At which biaxial strain in its plane does the minimum direct gap of MoTeSe (single layer) come to 1.287 eV, within 0.020 eV? This is found out here by a series of calculations with PBEsol, carried out in VASP 6.6.1. The choice of settings is limited, since a run can be set up only at 0, +1.2, +2.4 and +4.8 %.

First, the calculation is run at 0 %, giving 1.410 eV.

The first run was made at an end of the range, and the value obtained was too high. Only the settings on one side therefore remain, so +1.2 % is tried next. It gives 1.294 eV.

The target is therefore met within the tolerance, and the search ends here after two runs.